We searched for the pressure that brought the density of GeBiSbSe4 (I-4m2) to 6.88 g/cm³, to within 0.03 g/cm³, using r2SCAN calculations in the unnamed plane-wave code. Only a fixed set of settings was available for the simulations: 0, 1.5, 3, 4.5 and 6 GPa.

Starting at 4.5 GPa, the calculation returned 6.77 g/cm³. The value so far was too low. Since pressure raises the density, the next run used 6 GPa, which gave 6.90 g/cm³. That was close enough to 6.88 g/cm³, and the search ended after two runs. Interpolating between the runs, exactly 6.88 g/cm³ would have been reached at about 5.77 GPa.